We look for a crystal with an effective electron mass of 0.553 mₑ within 0.010 mₑ among 10 crystals that contain lead. Each candidate gets its own GLLB-SC calculation in GPAW. A relaxation with PBE provides the crystal structures used here. Earlier calculations give the band gap of each candidate, as the following table lists.

\begin{tabular}{lrr}
\hline
candidate & structure & band gap (eV) \\
\hline
MgZnPbS3 & Imm2 & 1.400 \\
SnPbO3 & cubic perovskite & 3.182 \\
Si7PbC8 & P3m1 & 0.590 \\
CaPbTe2 & P4/mmm & 1.812 \\
Pb4TeSe2S & Pm & 2.009 \\
PbSe & rock salt & 1.102 \\
Zn3Pb3TeSe3S2 & P31m & 1.863 \\
Zn2Hg3PbS6 & P3m1 & 1.099 \\
HgPbS2 & R3m & 1.386 \\
SrTiSnPbO6 & R3m & 5.029 \\
\hline
\end{tabular}

We let earlier results guide the choice: for crystals that contain lead, the effective electron mass is mostly larger where the band gap is larger. The search begins with Zn3Pb3TeSe3S2 and obtains 0.529 mₑ. That is too low, so we take a crystal with a larger band gap: Pb4TeSe2S, with 2.009 eV. It gives 0.556 mₑ. This meets the target 0.553 mₑ, so this crystal is the one we look for. The search ends after two runs.